At which strain along [110] under uniaxial stress does the uniaxial stress of ScRu (CsCl type) reach -3.332 GPa, within 0.400 GPa? I answer this with PBE calculations in CP2K. Only the settings -3, -1.5, +1.5 and +3 % can be calculated here.

I start at -1.5 %, which gives -2.064 GPa. The last result was too high. Since more stretching needs more tensile stress, the target lies toward -3 %, and that run gave -4.199 GPa. The search ends without a match. The target, -3.332 GPa, falls between the results for the neighbouring settings -3 % and -1.5 %, and neither result is within the tolerance. My best run is -3 %, with -4.199 GPa. A linear estimate between the two gives about -2.4 %.